# Which strain along [0001] under uniaxial stress gives Cd2SeS (P3m1) the wanted volume per atom

Search over the strain along [0001] under uniaxial stress for Cd2SeS (P3m1), target volume per atom 28.20 Å³, tolerance 0.02 Å³. Method PBE, program VASP 6.6.1. Only the following settings are open for runs: 0, +1, +2 and +3 %.

At 0 % the first run gives 27.93 Å³.

Value too low at this point. Because stretching a crystal usually gives it more volume, the correction points toward +1 %. Run at +1 %: 28.04 Å³.

From a linear estimate through the last two points, the target lies at about +2.5 %. The nearest setting available is +2 %, which gives 28.15 Å³.

Still short of the target. Next run further on, at +3 %: 28.26 Å³.

+2 % and +3 % are adjacent settings. The target 28.20 Å³ lies between their results, but neither is within tolerance. Closest: +2 %, with 28.15 Å³. Linear interpolation between the two reaches the target at about +2.5 %.